Here's a search for the pressure at which AlPO4 (I-4) has a minimum optical phonon frequency of 163.0 cm⁻¹ (tolerance 5.0 cm⁻¹). All runs are PBEsol, done in VASP. We can only run at 0, 4, 8 and 12 GPa, which means the closest match among those is the best we can report.

I started at 8 GPa and got 192.4 cm⁻¹. Too high. With only one point it isn't clear which way to move, so I tried 4 GPa next and got 166.3 cm⁻¹. That's within the tolerance, so the search is done.